**Strain along [001] under uniaxial stress as a control on the volume per atom of TaWSi4 (Cmmm)**

We ask at which strain along [001] under uniaxial stress the volume per atom of TaWSi4 (Cmmm) reaches 13.563 Å³, within 0.010 Å³, and answer this with PET-MAD-S 1.6 calculations in UPET. Calculations are available only at the following settings: -2.25, -1.5, -0.75 and 0 %.

A first calculation at 0 % gives a value of 13.797 Å³. The current value is too high, and the physics offers a clear guide here: stretching a crystal usually gives it more volume. Following this, the search turns to -1.5 %, where the value is 13.633 Å³. The last two runs, joined by a straight line, point to roughly -2.14 %. At -2.25 %, the closest setting available, the value is 13.557 Å³. The value falls within the tolerance, and the search stops here, having used three runs.

Taken together, the runs described above are shown in the table that follows, in the order they were completed.

```
strain (%)	volume per atom (Å³)
0	13.797
-1.5	13.633
-2.25	13.557
```